A search through crystals of space group P3m1 that contain tin for a given density

This search covers 13 crystals of space group P3m1 that contain tin. The goal is a density of 8.5 g/cm³, within 0.2 g/cm³. Candidates are calculated one at a time with PBEsol in GPAW. We already have the mean atomic mass of each candidate. The table shows these values.

| candidate | mean atomic mass (u) |
|---|---|
| Cu5Pd4Sn3 | 91.6 |
| Si5SnC6 | 27.6 |
| Hf4PtSnC4 | 107.6 |
| Co3NiSiSn | 63.7 |
| NiCuSn2 | 89.9 |
| Ge2SnSe2S | 75.7 |
| Ge2SnTe2Se | 99.7 |
| TiGeSnC | 62.8 |
| SiSn4C3 | 67.4 |
| HfSn3O8 | 55.2 |
| MgSnN2 | 42.8 |
| CuAgSn | 96.7 |
| Co7Ag2Sn3 | 82.0 |

Among crystals of space group P3m1 that contain tin, a higher mean atomic mass mostly goes with a higher density. This is known from earlier results. It guides the choice of candidates.

We begin with SiSn4C3, which gives 6.5 g/cm³.

This is too low. So we pick a crystal with a higher mean atomic mass: NiCuSn2, with 89.9 u. It gives 8.6 g/cm³.

This crystal meets the tolerance. The search ends after two runs.